At which share of Se replaced by Te does the lattice parameter b of GaInSe2 (single layer) come to 6.69 Å, within 0.03 Å? Calculations with PBEsol in the unnamed plane-wave code are used to answer this. The available settings were limited to 0, 25, 50, 75 and 100 %.

A first run is made at 25 % and gives 6.82 Å. This is too high, and one run does not show which way to go, so a second run is made at 50 %. It gives 6.93 Å.

Reversing direction, the next run is made at 0 % and gives 6.69 Å. This is within the tolerance, and the search ends after three runs.